HSE06@PBE calculations in GPAW are used to find at which thickness of a film with (010) faces the electron affinity of ZnCdHgTe3 (Imm2) equals 3.832 eV, within 0.030 eV. Relaxation of the structures had been done with PBE in advance. The accessible settings are limited to 4.6, 6.9, 9.2 and 11.4 Å, and no intermediate values can be run.

A first run at 11.4 Å yields 3.949 eV.

With the first run at the end of the available range and its result too high, all remaining candidates lie on one side. 6.9 Å is tried next and gives 3.720 eV.

The results at 6.9 Å and 11.4 Å lie on either side of the target. A run at 9.2 Å, between them, gives 3.832 eV.

That result lies within the tolerance, so the search stops here after three runs.

The table below gives every run from this study in the order it was carried out.

\begin{tabular}{lr}
\hline
thickness (Å) & electron affinity (eV) \\
\hline
11.4 & 3.949 \\
6.9 & 3.720 \\
9.2 & 3.832 \\
\hline
\end{tabular}